Goal: among 11 crystals of four elements, find one whose band gap is 1.027 eV, allowing 0.100 eV either way. We run PBE in CP2K for one candidate at a time. All geometries were relaxed with PBEsol beforehand. We already have the mean atomic mass for each candidate, so we list it here:

```
candidate,structure,mean atomic mass (u)
KLaTi2O6,Amm2,36.97
HfFe2PbO6,R3,59.34
GaInAsN,P3m1,68.37
Sr2VNiO6,P4/mmm,38.09
KLaZr2O6,Pmm2,45.64
Ge3SnSe3S,Pmm2,75.70
ZnCdW2O8,P2,56.12
ScAl2InO6,I-42m,30.97
Ba2TiTaO6,P4/mmm,59.95
Y2TaNbO8,C222,48.30
MnFe2Ni2Pt3,Pmmm,108.66
```

In earlier results for crystals of four elements, the crystals with a smaller band gap were mostly the ones with a higher mean atomic mass, so we use the mean atomic mass to guide the search. The first candidate is ZnCdW2O8, and its band gap comes out as 2.972 eV. To bring the value down, we choose a crystal with a higher mean atomic mass, namely Ge3SnSe3S (75.70 u). The result is 0.000 eV. A linear estimate based on the last two results lands at a mean atomic mass of about 68.93 u. The nearest remaining candidate, GaInAsN (68.37 u), gives 0.000 eV. The result is below the target, so we move to a lower mean atomic mass and try HfFe2PbO6, at 59.34 u. It gives 1.002 eV. The result falls inside the tolerance, so this crystal is the one we were after.